This run series determines the pressure at which the mean nearest-neighbour distance of SrCuPbO3 (Imm2) reaches 2.13 Å, within 0.01 Å. Each run is a MACE-MPA-0 calculation in MACE. The available settings are limited to 0, 2.5, 5 and 10 GPa.

The first run is at 0 GPa. It gives 2.17 Å. The current value is too high. It is known that pressure usually brings the atoms closer together. The search therefore moves to 2.5 GPa, which gives 2.16 Å. The linear estimate through the two latest points is 10.0 GPa. Rounded to an available setting, this is 10 GPa. The calculation there gives 2.13 Å. This value lies within the tolerance. The search is complete after three runs.

The table below lists all runs described above, in the order in which they were made.

```
pressure (GPa)  mean nearest-neighbour distance (Å)
0                                              2.17
2.5                                            2.16
10                                             2.13
```